The strain along [111] under uniaxial stress giving AlSb (zinc blende) a transverse strain of 0.227 % (within 0.020 %) is sought. Each run uses PBEsol in VASP. Runs are available only at -1, -0.5, +0.5 and +1 %.

Start at -0.5 %. Result: 0.113 %.
Value so far is too low. Since a crystal that is stretched in one direction usually shrinks across it, the next setting is -1 %, which gives 0.227 %.
That meets the tolerance. No further runs needed.